**The shear strain between [11-20] and [1-100] that gives Y2CN2O2 (P-3m1) a chosen mean nearest-neighbour distance**

At which shear strain between [11-20] and [1-100] does the mean nearest-neighbour distance of Y2CN2O2 (P-3m1) reach 1.7820 Å? A deviation of 0.0005 Å is allowed. The runs use PBEsol in the unnamed plane-wave code. The settings at which a calculation may be performed are restricted to 0, +2.25, +4.5 and +6.75 %.

Start at +2.25 %. The result is 1.7887 Å.
The value is above the target. The direction is not yet known. A second run at 0 % gives 1.7923 Å.
Draw a straight line through the last two results. It meets the target near +6.4 %. The closest setting is +6.75 %, which gives 1.7818 Å.
The target is met within the tolerance. That ends the search after three runs.